## A survey of crystals that contain gallium in search of a wanted formation energy

Suppose we need a crystal with a formation energy of -0.2850 eV/atom, within 0.0500 eV/atom, from a set of 12 crystals that contain gallium. Calculations with HSE06 in the unnamed plane-wave code are done for one candidate after another. The mean atomic mass of each candidate is already known and is listed below.

```
candidate	mean atomic mass (u)
AlGaIn2As4 (R3m)	78.3
Ga2Ag2TeSe3 (C2)	90.0
AlGa3Bi3N (Pmm2)	109.6
MgGaInS4 (R3m)	48.2
Ba3GaO5 (I4/mcm)	62.4
GaAl3N4 (Amm2)	25.8
Al2Ga2GeSb2Te (C2)	79.6
Al2GaCu3S6 (C2/m)	42.2
LiGa2AgSe4 (I-4)	71.3
GaB2SbAs2 (P3m1)	60.5
AlGa3GeSb2Te (Cm)	85.0
AlGa3Bi3As (Pmm2)	117.3
```

Earlier results for crystals that contain gallium show that those with a higher mean atomic mass mostly have a higher formation energy. This guides the choice of the next candidate. The search opens with GaAl3N4, whose formation energy is -1.2286 eV/atom. This is too low, so we turn to a crystal with a higher mean atomic mass: Ba3GaO5, with 62.4 u. It gives -2.2374 eV/atom. With Ba3GaO5 the result moved away from the target, so the mean atomic mass does not account for everything. Since the result is too low, we move to AlGa3Bi3As, whose mean atomic mass of 117.3 u is higher. Its result is -0.1211 eV/atom. A straight line through the last two results puts the target at a mean atomic mass of about 113.0 u. Of the remaining candidates, AlGa3Bi3N comes nearest with 109.6 u, and it gives 0.1231 eV/atom. Contrary to the rule of thumb, AlGa3Bi3N takes us further from the target. The mean atomic mass alone does not decide the outcome. Being above the target, this points to a lower mean atomic mass, so we try AlGa3GeSb2Te at 85.0 u. It yields -0.2540 eV/atom. This is the crystal that was sought, so the search ends here.